Which of the 9 crystals that contain tin has a transverse speed of sound of 4.317 km/s, to within 0.100 km/s? The transverse speed of sound is calculated for one candidate at a time with HSE06 in the unnamed plane-wave code.

Values of mean nearest-neighbour distance from earlier calculations are available for all candidates:

| candidate | structure | mean nearest-neighbour distance (Å) |
|---|---|---|
| Si3Sn3N8 | Imm2 | 1.89 |
| SiGe2Sn3N8 | Cm | 1.95 |
| RhSn2 | fluorite | 2.74 |
| Ge3Sn3N8 | Imm2 | 1.99 |
| BaSnO3 | cubic perovskite | 2.23 |
| PdSn2 | fluorite | 2.80 |
| Si2GeSn3N8 | Cm | 1.91 |
| Ba2TiSnO6 | Fm-3m | 2.16 |
| CeSnO4 | R-3m | 2.23 |

Earlier results for crystals that contain tin show that those with a larger mean nearest-neighbour distance mostly have a lower transverse speed of sound, and this guides the choice of the next candidate.

The search starts with CeSnO4. Its transverse speed of sound comes out at 2.971 km/s.

Since the value is too low, Si3Sn3N8 is tried next because of its smaller mean nearest-neighbour distance of 1.89 Å. Its result is 4.593 km/s.

Drawing a straight line through the two most recent results points to a mean nearest-neighbour distance near 1.95 Å. We therefore try SiGe2Sn3N8 (1.95 Å) and obtain 4.460 km/s.

A linear estimate from the last two results suggests a mean nearest-neighbour distance of roughly 2.01 Å. The nearest remaining candidate is Ge3Sn3N8, at 1.99 Å, which yields 4.275 km/s.

This crystal meets the target of 4.317 km/s, which concludes the search after four runs.